We search 10 crystals that contain aluminium for a minimum optical phonon frequency of 150.00 cm⁻¹ within 5.00 cm⁻¹, calculating each candidate separately with PET-MAD-S 1.6 in UPET.

The table below shows the bulk modulus of each candidate, as found in earlier calculations.

| candidate | bulk modulus (GPa) |
|---|---|
| Al3In3Sb4P2 (P3m1) | 52.22 |
| Al2In3Sb3As2 (R3m) | 50.48 |
| LiMgAlF6 (P312) | 92.04 |
| AlInCu (Fmmm) | 88.98 |
| TaNb2AlW4 (P4/mmm) | 207.86 |
| AlGa4InP6 (P3m1) | 76.75 |
| TiTaAl2 (P4/mmm) | 127.78 |
| AlGa4InSb6 (P3m1) | 47.74 |
| ZnAlInS4 (R3m) | 80.55 |
| AlGaSeO6 (P-42_1m) | 219.97 |

The search draws on a trend from earlier results: crystals that contain aluminium with a higher bulk modulus mostly have a higher minimum optical phonon frequency.

The first candidate is AlGa4InSb6, with a minimum optical phonon frequency of 26.03 cm⁻¹.

Since the value is too low, we move to a higher bulk modulus and calculate TaNb2AlW4 (207.86 GPa), which yields 119.27 cm⁻¹.

The result falls short of the target. We pick AlGaSeO6, with a higher bulk modulus of 219.97 GPa, and obtain 151.80 cm⁻¹.

That matches the target of 150.00 cm⁻¹ within the tolerance, and the search ends after three runs.